The aim of this search is to identify, among 13 crystals that contain indium, one whose maximum zone-centre phonon frequency without LO shift equals 649 cm⁻¹ to within 20 cm⁻¹. Each candidate was calculated individually with MACE at the MACE-MPA-0 level. The table below gives the mean nearest-neighbour distance of each candidate, taken from earlier calculations.

```json
[
  {"candidate": "Mn3In2Ru3C2 (P-4m2)", "mean nearest-neighbour distance (Å)": 2.1869},
  {"candidate": "AlInO3 (Cc)", "mean nearest-neighbour distance (Å)": 1.8400},
  {"candidate": "In2Ag3Sn (P4/mmm)", "mean nearest-neighbour distance (Å)": 3.0785},
  {"candidate": "InBP2 (P-4m2)", "mean nearest-neighbour distance (Å)": 2.1798},
  {"candidate": "Al3In3P4N2 (P3m1)", "mean nearest-neighbour distance (Å)": 2.2499},
  {"candidate": "Ga7InAs3P5 (Cm)", "mean nearest-neighbour distance (Å)": 2.4111},
  {"candidate": "Al3Ga2InSb6 (Pm)", "mean nearest-neighbour distance (Å)": 2.6940},
  {"candidate": "In2AsN (Pmn2_1)", "mean nearest-neighbour distance (Å)": 2.3130},
  {"candidate": "InAu2 (P6_3/mmc)", "mean nearest-neighbour distance (Å)": 2.8387},
  {"candidate": "AlInO3 (R3c)", "mean nearest-neighbour distance (Å)": 1.9475},
  {"candidate": "AlInCu2Se4 (P-3m1)", "mean nearest-neighbour distance (Å)": 2.3686},
  {"candidate": "Al3In2As4N (Cm)", "mean nearest-neighbour distance (Å)": 2.3081},
  {"candidate": "RbHf2InO6 (P4/mmm)", "mean nearest-neighbour distance (Å)": 2.1675}
]
```

Among crystals that contain indium, a larger mean nearest-neighbour distance has in earlier results mostly gone with a lower maximum zone-centre phonon frequency without LO shift. The selection of candidates was guided accordingly. For InBP2, taken first, the result is 460 cm⁻¹. Being below the target, this result points to a smaller mean nearest-neighbour distance. AlInO3 (Cc), with 1.8400 Å, was therefore calculated next and gives 757 cm⁻¹. A straight line through the last two results puts the target at a mean nearest-neighbour distance of about 1.9636 Å. Of the remaining candidates, AlInO3 (R3c) comes closest (1.9475 Å), and it gives 650 cm⁻¹. This is the crystal sought, identified after three runs.